To find which of 12 films that contain magnesium has a work function of 4.07 eV within 0.06 eV, I calculated the candidates one by one with PBE in the unnamed code. The table below gives the mean nearest-neighbour distance of every candidate, taken from earlier calculations.

```
candidate          crystal structure                     film  mean nearest-neighbour distance (Å)
MgIn5(10-10)                       –  10 Å, In at the surface                               3.2298
MgAl2In3(10-10)                    –  10 Å, Al at the surface                               2.8303
LaMg(110)                  CsCl type                   14.0 Å                               3.3895
Mg2Ag15Pd3(100)                    –  10 Å, Mg at the surface                               2.8619
MgHgS2(110)                   P4/mmm                   16.3 Å                               2.6509
MgZr3Hf2(11-20)                    –  10 Å, Mg at the surface                               3.0835
Mg3Zn4Cu2O9(010)                   –  15 Å, Cu at the surface                               1.9501
MgZn3O4(11-20)                  R-3m                    4.6 Å                               2.0266
Mg2PdPt(010)                    C2/m                    9.0 Å                               2.6703
MgTiTlAg(110)                  F-43m                    7.2 Å                               2.8527
MgAlIn5(100)                       –  12 Å, Mg at the surface                               3.0668
Li2MgZnAg4(10-10)               R-3m                    6.6 Å                               2.6814
```

To choose among the candidates, I relied on earlier results for films that contain magnesium: in these, the work function is mostly smaller where the mean nearest-neighbour distance is larger.

1. For the first candidate, MgZr3Hf2(11-20), the calculation gives 3.28 eV.
2. Because this is too low, I picked MgHgS2(110) next, with a smaller mean nearest-neighbour distance (2.6509 Å). The calculation yields 4.82 eV.
3. From a linear estimate based on the last two results, the target corresponds to a mean nearest-neighbour distance near 2.8616 Å. The closest remaining candidate is Mg2Ag15Pd3(100), with 2.8619 Å. Its result is 3.96 eV.
4. Linearly, the last two results suggest a mean nearest-neighbour distance of roughly 2.8349 Å. The nearest remaining candidate, MgAl2In3(10-10) (2.8303 Å), gives 4.06 eV.

The search therefore ends here, with this crystal as the one sought.